Target: a minimum direct gap of 2.051 eV within 0.060 eV. Candidates: 9 sheets that contain germanium. Calculations: r2SCAN+D3(BJ), VASP, one at a time.

The table lists the mean nearest-neighbour distance of each candidate as obtained in earlier calculations.

```
candidate,form,mean nearest-neighbour distance (Å)
ZnGeCl6,2 layers,2.3233
GeSnSe3S,single layer,2.5407
GeAsSe,3 layers,2.3913
GeSn3S8,2 layers,2.4996
GeSnSe4,single layer,2.5975
La2GeBr2,3 layers,3.0750
GeSnBi4Te8,single layer,3.0164
Ge2CO2,single layer,1.8299
GeSn2S6,single layer,2.4573
```

In earlier results for sheets that contain germanium, the minimum direct gap is mostly smaller where the mean nearest-neighbour distance is larger. This is used to select among the candidates. For GeSn2S6, the first candidate, the minimum direct gap is 1.902 eV. Too low, so a crystal with a smaller mean nearest-neighbour distance is next: GeAsSe, with mean nearest-neighbour distance 2.3913 Å. It gives 2.091 eV. This crystal is the one sought, and the search ends.